# Screening crystals of three elements for a target minimum direct gap

Which of these 12 crystals of three elements has a minimum direct gap of 1.793 eV, within 0.090 eV? We calculate the minimum direct gap one candidate at a time, using PBEsol in VASP.

Earlier runs already give the formation energy for all candidates. See the table.

```
candidate         structure  formation energy (eV/atom)
SrGe2O5                 P-1                       −2.18
AlIn2N3               I-4m2                       −0.46
Al4GaN5                Imm2                       −1.32
Mg3SeS2               I-4m2                       −1.34
Zn5Se4S               I-4m2                       −0.69
LaTaO4                P-4m2                       −3.02
MgCd2S3               I-4m2                       −0.88
Ga3AlAs4              P-43m                       −0.34
Ga6AsP5                P3m1                       −0.38
SnCO4                    Cc                       −1.26
LaAlO3                  R-3                       −3.16
SiPbO3     cubic perovskite                       −1.95
```

The choice follows a trend seen in earlier results. For crystals of three elements, those with a higher formation energy mostly have a smaller minimum direct gap.

First candidate: SnCO4. Its minimum direct gap is 2.514 eV. Too high, so we look for a higher formation energy. Zn5Se4S has −0.69 eV/atom. It gives 1.345 eV. A linear estimate puts the target at about −0.91 eV/atom in formation energy. The nearest candidate left is MgCd2S3, with −0.88 eV/atom. Result: 1.641 eV. Summary after three runs: the wanted crystal should have a formation energy from −1.26 eV/atom to −0.88 eV/atom. This estimate comes from the results and the search rule. No remaining candidate fits the interval. The best result was 1.641 eV, for MgCd2S3.